We want to know at which biaxial strain in its plane the mean nearest-neighbour distance of TaSnS4 (single layer) comes to 2.4713 Å, allowing a deviation of 0.0008 Å. Calculations with LDA in VASP 6.6.1 give the answer. Keep in mind that the settings are fixed in advance. Only -1.2, 0, +1.2 and +2.4 % can be used.

The first run, at 0 %, gives 2.4666 Å. We know that stretching a crystal usually moves its atoms apart. With the current value too low, this points to +2.4 % as the next setting, which gives 2.4761 Å. If we draw a straight line through the last two results, it meets the target at roughly +1.2 %. We use the closest setting, +1.2 %, and obtain 2.4715 Å. This is within the tolerance, so the search ends after three runs.